# Locating a desired effective hole mass among crystals that contain indium

Here the aim was an effective hole mass of 0.47 mₑ, within 0.07 mₑ, among 15 crystals that contain indium. Each candidate was calculated in turn at the TPSS level in VASP. For the geometries, we relied on an earlier relaxation with r2SCAN. For each candidate, the table below lists the band gap from earlier calculations.

```
candidate           band gap (eV)
Sc6AlInN8 (P2)                0.8
InBO3 (R-3c)                  3.0
ScInN2 (P2/m)                 1.6
AlGa4InAs5P (Cm)              0.7
LaMgInO4 (I4mm)               1.7
Al5InAs5P (Cm)                1.5
Sc2AlInN4 (Cmmm)              1.0
Al3In3WO12 (R3)               3.0
Al5InP4N2 (Pm)                0.6
YSc4AlIn2N8 (C2/m)            1.2
YAl4InN6 (Cm)                 2.3
Al5InAs6 (Pm)                 1.4
Al3Ga2InAs5P (Cm)             1.2
Sc2Al3InN6 (Cm)               1.8
ScAlIn2N4 (I-4m2)             0.9
```

For crystals that contain indium, earlier results indicate that the effective hole mass is mostly larger where the band gap is larger. This served as a guide in the search.

With ScAlIn2N4 as the first candidate, the effective hole mass is 0.83 mₑ. Next, AlGa4InAs5P was chosen for its smaller band gap of 0.7 eV, since the previous value was too high. It yields 0.12 mₑ. Following the linear estimate of about 0.8 eV for the band gap, the next candidate was Sc6AlInN8 (0.8 eV), which yields 0.45 mₑ. This crystal is therefore the one sought, and the search ended after three runs.